Finding the biaxial strain in the (001) plane that gives WO2 (P4_2/mnm) the strain normal to the plane we want

I searched for the biaxial strain in the (001) plane at which the strain normal to the plane of WO2 (P4_2/mnm) is 2.25 %, give or take 0.20 %, using PET-OMAD-S in UPET. Runs are possible at -2.4, -1.2, +1.2 and +2.4 % and at no setting in between.

The run at -1.2 % came first, with 0.97 %. With the current value too low, and given that a crystal that is stretched in a plane usually gets thinner across it, the sensible next step was -2.4 %. It produced 2.12 %. This lands close enough to the target of 2.25 %, and the search ended after two runs.